Steering the lattice parameter b of CoNiRu2Si8 (P2/m) with the pressure

The lattice parameter b of CoNiRu2Si8 (P2/m) should come to 3.814 Å, within 0.002 Å. The question is which pressure achieves this, and PBE calculations in VASP settle it. Runs were possible at a fixed set of values, namely 0, 1.5, 3 and 6 GPa.

At 0 GPa, the first calculation yields 3.829 Å. The value stands too high at this point. Because pressure usually shortens the lattice parameters, the right move is clear. The search goes to 1.5 GPa. There it finds 3.815 Å. The value falls within the tolerance. With two runs, the search is complete.